Which of 13 crystals that contain strontium has a band gap of 3.65 eV, within 0.06 eV? To find out, the band gap is calculated with PBE0 in VASP 6.6.1, one candidate at a time. These calculations started from structures already relaxed with PBE.

Each candidate comes with a known mean atomic mass, collected in the table below.

```
candidate            mean atomic mass (u)
Ba2SrTi3O9 (Pmm2)                      43
SrCaTi2O6 (Cmcm)                       32
BaSrTi2O6 (Pm)                         42
Sr2TiSnO6 (I4/m)                       44
SrSnO3 (Imma)                          51
BaSrTi2O6 (Fm-3m)                      42
SrLi3ScTe4 (P-43m)                     74
Sr2HfTiO6 (I4/m)                       50
Sr2TiPbO6 (I4/m)                       53
BaSrTi2O6 (P4/mmm)                     42
Sr2HfTiO6 (Amm2)                       50
Sr3HfTi2O9 (P4/mmm)                    45
Sr6SnPbO2 (P4/mmm)                     88
```

The choice is guided by a trend seen in earlier results for crystals that contain strontium: those with a higher mean atomic mass mostly have a smaller band gap.

The search starts with BaSrTi2O6 (P4/mmm), which gives 3.90 eV. The value lies above the target. A higher mean atomic mass is needed, and Sr3HfTi2O9, with 45 u, gives 3.93 eV. With Sr3HfTi2O9, the value went the wrong way, which shows that the mean atomic mass is not the only thing that matters. Even so, the search carries on. Being too high, the result points towards a higher mean atomic mass, so Sr2HfTiO6 (I4/m) is tried next. Its mean atomic mass is 50 u, and it yields 4.88 eV. Sr2HfTiO6 (I4/m) breaks the rule of thumb by moving away from the target, so more than the mean atomic mass must be at work. The search continues nonetheless. Since the value is above the target, the search moves to a crystal with a higher mean atomic mass, namely SrLi3ScTe4 (74 u), which gives 3.54 eV. That is too low, so the next candidate should have a lower mean atomic mass: Sr2TiPbO6, with 53 u. It gives 3.65 eV. The result sits close enough to the target to settle the matter, and the search ends with this crystal after five runs.